Target for ZrO2 (P2_1/c): band gap of 3.927 eV, tolerance 0.020 eV. The setting varied is strain along [001] under uniaxial stress. Calculations use PBEsol in VASP 6.6.1. We can compute at -4.5, -3, -1.5 and 0 %, and at no setting in between.

The first calculation, at 0 %, returns 3.573 eV. Starting at an end of the range gave a value that was too low. That leaves settings on one side only. The next run uses −1.5 % and gives 3.647 eV. The step went the right way but too little. At −3 % the result is 3.792 eV. Drawing a line through the last two results gives about −4.4 %. At −4.5 % the result is 3.937 eV. This result is close enough to 3.927 eV, and the search ends.

Below is each run from this entry, listed in the order it was made.

```json
[
  {"strain (%)": 0, "band gap (eV)": 3.573},
  {"strain (%)": -1.5, "band gap (eV)": 3.647},
  {"strain (%)": -3, "band gap (eV)": 3.792},
  {"strain (%)": -4.5, "band gap (eV)": 3.937}
]
```